## Searching crystals that contain zinc for a wanted Debye temperature

Target: a Debye temperature of 144.1 K, within 10.0 K, among 12 crystals that contain zinc. Each candidate is calculated separately with SevenNet-l3i5 in SevenNet.

Earlier calculations give the mean nearest-neighbour distance of every candidate, listed below.

| candidate | structure | mean nearest-neighbour distance (Å) |
|---|---|---|
| Zn2Hg3Se2S3 | R3m | 2.481 |
| ZnAg2GeSe2S2 | Fmm2 | 2.401 |
| Mg3ZnF8 | Immm | 2.017 |
| Sc4ZnCdO8 | F-43m | 2.101 |
| ZnSiO3 | Cm | 1.755 |
| ZnHg4Te4Se | I-4 | 2.713 |
| Mg2ZnCd3Te6 | P31m | 2.781 |
| Zn4HgTeSe4 | Imm2 | 2.538 |
| CaHf4Zn2SnO12 | Immm | 2.116 |
| ZnGa2In2CuO8 | Pm | 2.002 |
| ZnGaCu2 | P4/mmm | 2.629 |
| Zr3HfZn4O12 | R3 | 2.022 |

For crystals that contain zinc, previous results show the Debye temperature is mostly lower where the mean nearest-neighbour distance is larger. We use this to pick the next candidate.

Starting with Zn2Hg3Se2S3, the calculated Debye temperature is 180.1 K.

The result is above the target, so the next candidate should have a larger mean nearest-neighbour distance. Zn4HgTeSe4 has 2.538 Å and comes out at 202.1 K.

Against the rule of thumb, Zn4HgTeSe4 moved away from the target. Mean nearest-neighbour distance is a guide, not the whole story. As the result exceeds the target, the next candidate should have a larger mean nearest-neighbour distance. ZnGaCu2, with 2.629 Å, yields 188.8 K.

Too high. Going to a larger mean nearest-neighbour distance, I picked ZnHg4Te4Se (2.713 Å), which gives 141.7 K.

So this crystal is the one, and no further candidates need checking.